The task is to find the pressure at which Y2CdSe4 (P3m1) has a band gap of 1.44 eV, to within 0.01 eV. I use B3LYP in PySCF for the runs. Before these calculations, I relaxed the crystal structures with PBEsol. Runs are possible at 0, 0.5, 1 and 1.5 GPa, and at no settings outside this list.

The first run, at 1 GPa, gives 1.42 eV. That is too low, and one run does not tell me which way to go, so I make a second run at 0.5 GPa. It gives 1.45 eV. That is within the tolerance, so the search stops here.